Problem: at which biaxial strain in the (0001) plane does the in-plane stress of TeSe (P3_221) reach 0.35 GPa, within 0.05 GPa? Calculations with PET-OMat-S+D3(BJ) in UPET answer this. The setting must be one of -1.6, -0.8, +0.8 and +1.6 %, as no other runs are possible.

A first calculation at +0.8 % yields 0.24 GPa. Known from physics: more stretching needs more tensile stress. With the current value too low, the search moves to +1.6 % and obtains 0.50 GPa. As the target of 0.35 GPa sits between the results of the neighbouring settings +0.8 % and +1.6 % and neither is within the tolerance, no setting fits. +0.8 % is the closer of the two, at 0.24 GPa. Drawing a straight line between the two results, the target would be met at about +1.14 %.